# Tuning the strain normal to the plane of TaO2F (P4_2/mmc) by biaxial strain in the (001) plane

I ask at which biaxial strain in the (001) plane the strain normal to the plane of TaO2F (P4_2/mmc) reaches 0.336 %, within 0.030 %, and answer it with PBE calculations in CP2K 2026.2. For this question I am restricted to runs at -3, -1.5, +1.5 and +3 %.

Beginning with −1.5 %, I get 0.162 %.

I next try −3 %, because the current value is too low and a crystal that is stretched in a plane usually gets thinner across it. The run gives 0.335 %.

This result lies close enough to 0.336 %, and the search ends after two runs.